At what strain along [001] under uniaxial stress does the transverse strain of B2PN (P-4m2) come to -0.232 %, within 0.020 %? To answer this, we carried out GFN1-xTB calculations with tblite. The setting can take only the values -1, -0.5, +0.5 and +1 %, and no other values were available for the calculations.

The search begins at -1 %, with a result of 0.246 %.

At this point the value is too high. It is known that a crystal that is stretched in one direction usually shrinks across it. Following this, we chose +0.5 %, which gives -0.119 %.

Fitting a straight line to the last two points gives an estimate of about +0.96 %. The next run is at the nearest available setting, +1 %, and gives -0.234 %.

This is within the tolerance, so the search is complete.